Calculations with r2SCAN in GPAW are performed on one candidate at a time to find which of 11 crystals that contain yttrium has a band gap of 1.13 eV, within 0.20 eV.

For each candidate, the formation energy obtained in earlier calculations is given in the table below.

| candidate | formation energy (eV/atom) |
|---|---|
| YScInN3 (Imm2) | -1.3186 |
| NaCaYCu2S4 (P-42m) | -1.2178 |
| CsYBr2Cl2 (R3m) | -2.3243 |
| Y2O3 (R-3c) | -3.8507 |
| Y2GaInAs4 (P4/mmm) | -0.8369 |
| LiYCu2P2 (P-3m1) | -0.9123 |
| YRu2Si2 (I4/mmm) | -0.9694 |
| Y4P2Te3 (P-6m2) | -1.0956 |
| YTaS4 (C2/c) | -1.6122 |
| YC6 (Pm-3m) | 2.0758 |
| Na2CaYCuS4 (P-42m) | -1.4135 |

The choice of candidates was guided by earlier results for crystals that contain yttrium, according to which those with a higher formation energy mostly show a smaller band gap.

The first candidate is YRu2Si2, for which a band gap of 0.00 eV is obtained. The value is too low, and Na2CaYCuS4, having a lower formation energy of -1.4135 eV/atom, is therefore examined. It gives 1.85 eV. From a straight line through the last two points, the target is expected near a formation energy of -1.2407 eV/atom. Among those remaining, NaCaYCu2S4 (-1.2178 eV/atom) is nearest, and its calculation gives 1.59 eV. To lower the result, a crystal with a higher formation energy is selected: Y4P2Te3 (-1.0956 eV/atom). Its calculation yields 0.00 eV. After four runs, the search was concluded without a match. A formation energy between -1.2178 eV/atom and -1.0956 eV/atom is indicated for the sought crystal by the guiding rule and the data collected, but no untried candidate lies within that range. The nearest result was that of NaCaYCu2S4, 1.59 eV.